At which pressure does the band gap of GeSn3O4 (Cm) come to 1.24 eV, within 0.02 eV? This is found out here by a series of calculations with rev-vdW-DF2, carried out in VASP. It should be kept in mind that runs are possible at 0, 1.5, 3 and 6 GPa and at no other settings.

The first run is made at 0 GPa, and a value of 1.37 eV is obtained. A value that is too high was found at the first setting, which lies at the edge of the available range. All remaining candidates are on one side of it. 3 GPa is therefore chosen, and the result is 1.18 eV. The next setting is found with a straight line through the last two runs, which meets the target at about 2.1 GPa. At 1.5 GPa, the nearest setting available, a value of 1.24 eV is obtained. This is within the tolerance, so the search is complete.